We now ask at which pressure the longitudinal speed of sound of BN (zinc blende) reaches 16.6 km/s, to within 0.1 km/s, and we answer this with calculations using PBEsol in VASP 6.6.1. The calculations, however, can be carried out only at 0, 5, 10 and 20 GPa, so any answer has to come from among these settings.

We begin at 10 GPa, where the calculation yields 16.4 km/s.

We are below the target and need a second point to see which way to go. At 20 GPa the calculation gives 16.6 km/s.

The result therefore lies close enough to the target of 16.6 km/s, and we stop after two runs.